Search over thickness of a film with (001) faces for a set density of states near the Fermi level of MoSi2 (I4/mmm)

The task is to find the thickness of a film with (001) faces for which the density of states near the Fermi level of MoSi2 (I4/mmm) equals 0.248 states/eV per atom, allowing 0.040 states/eV per atom. Runs are done with PBEsol in Quantum ESPRESSO. Calculations are limited to the settings 3.9, 7.8, 11.7 and 15.6 Å.

Starting at 3.9 Å gives 1.255 states/eV per atom. An end setting was used first and its value is too high. Only one side is left to search, and 11.7 Å comes next, with 0.344 states/eV per atom.

Still short of the target after the last step, so further in the same direction, to 15.6 Å. Result: 0.256 states/eV per atom. Inside the tolerance, so search finished. Total: three runs.